Goal: find, among 15 crystals of space group P4/mmm, a crystal whose bulk modulus is within 5 GPa of 177 GPa. The bulk modulus of each candidate is calculated separately with PBE in the unnamed code.

Earlier calculations give the mean nearest-neighbour distance of each candidate, listed below.

```
candidate	mean nearest-neighbour distance (Å)
Cu2AgSn	2.79
CaMgNb2P4	2.60
Y2CoSn8	3.05
Sr2ZrHfO6	2.25
Ba2TiPbO6	2.20
Ba2ZrPbO6	2.30
BaSrHf2O6	2.25
TiAl	2.82
Ba2HfPbO6	2.29
HfTiPb2O6	2.16
Ba2TiTaO6	2.18
NaSc2HgTe4	3.01
AuPt	2.85
NaLaTi2O6	2.10
InPt5Pb	2.84
```

Earlier results for crystals of space group P4/mmm show that those with a larger mean nearest-neighbour distance mostly have a lower bulk modulus. This guides the choice of candidates.

We start with BaSrHf2O6: 157 GPa. Below target, so the search moves to NaLaTi2O6, with a smaller mean nearest-neighbour distance (2.10 Å), and obtains 178 GPa. The search therefore ends: this is the crystal sought.